We search 12 crystals that contain caesium for a band gap of 7.05 eV, allowing a deviation of 0.20 eV. The calculations, one candidate at a time, use rev-vdW-DF2 in CP2K. Before these calculations, all structures were relaxed with a different method, r2SCAN. The mean atomic mass of every candidate is known in advance and is given in the following table.

| candidate | structure | mean atomic mass (u) |
|---|---|---|
| Cs3RbLi2In2Cl12 | R3m | 57.7 |
| CsYHgSe3 | Cmcm | 109.9 |
| Cs3RbLi2In2F12 | R3m | 47.8 |
| Cs2SiF6 | Fm-3m | 45.3 |
| CsTaS3 | P6_3mc | 82.0 |
| Cs2PdPt2Se4 | Fmmm | 119.8 |
| Cs2LiYCl6 | Fm-3m | 57.4 |
| Cs3RbLi2In2I12 | R3m | 112.5 |
| CsLiSn4Cl10 | I422 | 60.6 |
| Cs3RbLi2In2Br12 | R3m | 84.3 |
| CsLuBr2Cl2 | R3m | 89.8 |
| Cs2YAgF6 | Fm-3m | 57.7 |

For crystals that contain caesium, earlier results suggest that a higher mean atomic mass mostly goes with a smaller band gap. This trend helps us decide which candidate to try next.

1. The first candidate is Cs2PdPt2Se4, and the calculation gives 0.78 eV.
2. Since we are below the target, the next candidate should have a lower mean atomic mass. We choose Cs2SiF6, whose mean atomic mass is 45.3 u, and get 6.95 eV.

This matches the target of 7.05 eV, so the search stops after two runs.